It was to be found which of 12 films with (11-20) faces reaches an ionisation energy of 5.11 eV, within 0.08 eV. For this, the candidates were calculated one at a time with LDA, using SIESTA. The crystal structures had been relaxed with PBEsol before these calculations were made.

Earlier calculations have already provided the band gap of every candidate. These values are listed here:

```
candidate,crystal structure,film,band gap (eV)
GeSe(11-20),R3m,3.9 Å,0.9
In3SbAs2(11-20),P3m1,4.4 Å,1.4
ScGaN2(11-20),R3m,5.0 Å,1.2
Li4CuAuSb2(11-20),R3m,4.5 Å,0.2
Al2TeC(11-20),R3m,9.0 Å,0.4
GaAlAs2(11-20),R3m,10.1 Å,0.8
ZrZnO3(11-20),R3c,5.3 Å,3.0
Zn4HgTe2Se3(11-20),R3m,6.2 Å,1.7
InN(11-20),wurtzite,5.3 Å,0.4
ScZnGaO4(11-20),R3m,6.5 Å,2.8
Zn4CdS5(11-20),R3m,3.8 Å,3.0
LiNbS3(11-20),R-3,12.3 Å,1.0
```

Earlier results for films with (11-20) faces show that those with a larger band gap mostly have a higher ionisation energy, and this was used to guide the choice of candidates. The first candidate taken was ZrZnO3(11-20), and its ionisation energy came out as 6.68 eV. To bring the result down, Zn4HgTe2Se3(11-20) was taken next, as its band gap of 1.7 eV is smaller. It gave 5.61 eV. The last two results, joined by a straight line, reach the target at a band gap of about 1.1 eV. The candidate nearest to this, ScGaN2(11-20) (1.2 eV), gave 4.36 eV. By a linear estimate through the last two results, the target lies at a band gap of about 1.5 eV. Among the remaining candidates, In3SbAs2(11-20) is closest, at 1.4 eV, and gave 5.11 eV. This lies within the tolerance, and the search was stopped after four runs, with this crystal as the result.